Which of 10 crystals that contain magnesium has a Young's modulus of 149.0 GPa, to within 4.0 GPa? To find out, the Young's modulus is calculated for one candidate at a time with SevenNet-0+D3(BJ) in SevenNet.

For each candidate, the volume per atom has already been calculated. Those values are as follows.

| candidate | structure | volume per atom (Å³) |
|---|---|---|
| Mg4Zr2SiSnN8 | P1 | 13.2 |
| MgGa4CdO8 | F-43m | 11.2 |
| MgZnGa4O8 | F-43m | 10.6 |
| MgCdH4O4 | C2/m | 9.0 |
| MgZnSn2O6 | Pm | 12.0 |
| MgPbO2 | P4mm | 17.0 |
| MgCd2HgTe4 | Pm | 34.5 |
| BaSr2MgGe2O8 | P-3m1 | 14.1 |
| Mg4TeSe3 | P3m1 | 27.5 |
| MgZnCd2S4 | P3m1 | 23.0 |

The choice is guided by what earlier results show for crystals that contain magnesium: those with a larger volume per atom mostly have a lower Young's modulus.

Beginning with MgZnCd2S4, we obtain a Young's modulus of 50.1 GPa. The result falls short, pointing to a crystal with a smaller volume per atom. We take MgZnGa4O8, at 10.6 Å³, and obtain 174.8 GPa. A straight line through the last two results puts the target at a volume per atom of about 13.2 Å³. The nearest of the remaining candidates is Mg4Zr2SiSnN8, at 13.2 Å³, and it gives 138.9 GPa. From the last two results, the linear estimate is a volume per atom of about 12.5 Å³. MgZnSn2O6 comes nearest among those not yet tried, with 12.0 Å³, and gives 117.1 GPa. The result for MgZnSn2O6 moved away from the target, against the rule of thumb, so the volume per atom is not all that counts. The search goes on. To bring the value up, the next choice has a smaller volume per atom: MgGa4CdO8, at 11.2 Å³, giving 151.1 GPa. This crystal is the one the search set out to find.